Worked example: searching films with (100) faces for a target ionisation energy

The task: among 11 films with (100) faces, find one with an ionisation energy of 5.62 eV, give or take 0.08 eV. Each candidate is calculated separately with r2SCAN, using the unnamed plane-wave code.

Here is the band gap of each candidate, taken from earlier calculations.

\begin{tabular}{lrrr}
\hline
candidate & crystal structure & film & band gap (eV) \\
\hline
LaBiTeO2(100) & I4mm & 6.1 Å & 0.41 \\
Li2MgZrO4(100) & I-4m2 & 6.3 Å & 3.44 \\
BaLi2GeS4(100) & I-42m & 13.4 Å & 2.61 \\
ThSO(100) & P4/nmm & 7.9 Å & 2.60 \\
SrS3(100) & Aea2 & 6.7 Å & 1.47 \\
Al2In2S5O(100) & C2 & 13.6 Å & 1.36 \\
Sr2Fe2Se2OF2(100) & I4/mmm & 4.0 Å & 0.34 \\
KLaHf2O6(100) & I-42m & 5.7 Å & 4.18 \\
LiGeBO4(100) & I-4 & 9.0 Å & 4.12 \\
YSc4N5(100) & C2/m & 14.1 Å & 0.58 \\
Zn4BeTe2Se3(100) & Imm2 & 4.0 Å & 2.54 \\
\hline
\end{tabular}

This trend holds for films with (100) faces in earlier results: a larger band gap mostly comes with a higher ionisation energy. It helps us decide which candidate to try.

The first candidate is LaBiTeO2(100). Its ionisation energy comes out as 4.60 eV. Being below the target, the result points to a larger band gap. For SrS3(100) (band gap 1.47 eV), the calculation gave 4.90 eV. Drawing a straight line through the last two points, we expect the target near a band gap of 4.01 eV. The closest candidate left is LiGeBO4(100), at 4.12 eV. Its result is 7.48 eV. Using a linear estimate through the last two points, we aim for a band gap of about 2.21 eV. That leads us to Zn4BeTe2Se3(100), with 2.54 eV, and the result is 5.58 eV. That matches the target of 5.62 eV, so the search ends with this crystal.